Which of the crystals of three elements has the wanted effective hole mass

The question: which of 8 crystals of three elements has an effective hole mass of 1.569 mₑ, within 0.050 mₑ? The effective hole mass is calculated with SG4 in VASP 6.6.1, for one candidate at a time. The table shows the band gap for every candidate, taken from earlier calculations.

| candidate | structure | band gap (eV) |
|---|---|---|
| LaLuSe3 | Pnma | 1.670 |
| MgBe7C4 | P-43m | 0.772 |
| Bi2TeO6 | Cmce | 1.360 |
| HfCdN2 | I4_1/amd | 0.642 |
| MgBeC | half-Heusler | 0.750 |
| Ca2MgO3 | P-3m1 | 3.912 |
| Al2SbAs | R3m | 0.392 |
| Cd2GeO4 | I-42d | 1.085 |

Among crystals of three elements, a larger band gap mostly goes with a larger effective hole mass. We use this to choose the next candidate. Bi2TeO6 comes first. Its effective hole mass is 2.698 mₑ. That is too high. So we pick a crystal with a smaller band gap: Al2SbAs, whose band gap is 0.392 eV. It gives 0.191 mₑ. Drawing a straight line through the last two results suggests a band gap of about 0.924 eV. Next is MgBe7C4, which comes nearest with 0.772 eV. It returns 0.347 mₑ. Too low. The next candidate should have a larger band gap. We take Cd2GeO4 (1.085 eV), which gives 1.557 mₑ. This is the crystal we were looking for.